At which shear strain between [100] and [010] does the mean nearest-neighbour distance of V7WCN5 (Amm2) come to 2.0037 Å, within 0.0020 Å? This is determined here by calculations with r2SCAN, carried out in VASP. Runs can be performed at 0, +1.8, +3.6 and +5.4 %, and at no settings in between.

At 0 %, the first calculation gives a value of 2.0108 Å.

The opening run sat at one end of the available settings, and the value it produced was too high. The remaining candidates all lie on one side, so +1.8 % comes next. Its result is 2.0041 Å.

This is within the tolerance of the target, so the search ends here.